Aim: to find the shear strain between [001] and [110] at which the minimum direct gap of InP (zinc blende) reaches 0.569 eV, within 0.020 eV. Method: PBEsol+D3 calculations in SIESTA. The protocol allows calculations at 0, +2.25, +4.5 and +6.75 % and at no intermediate or further settings.

Starting at 0 %, the calculation yields 0.713 eV. The first run used an end setting of the range and its result was too high, so only settings on one side remain. The next is +4.5 %, which gives 0.528 eV. Since the target falls between the values at 0 % and +4.5 %, +2.25 % is chosen next and yields 0.627 eV. The search ends without a match. Settings +2.25 % and +4.5 % are adjacent, and their results bracket the target of 0.569 eV, yet both fall outside the tolerance. The closest is +4.5 %, giving 0.528 eV. Linear interpolation between them places the target at about +3.6 %.

The runs described above are listed below in the order in which they were carried out.

```
strain (%)  minimum direct gap (eV)
0                             0.713
4.5                           0.528
2.25                          0.627
```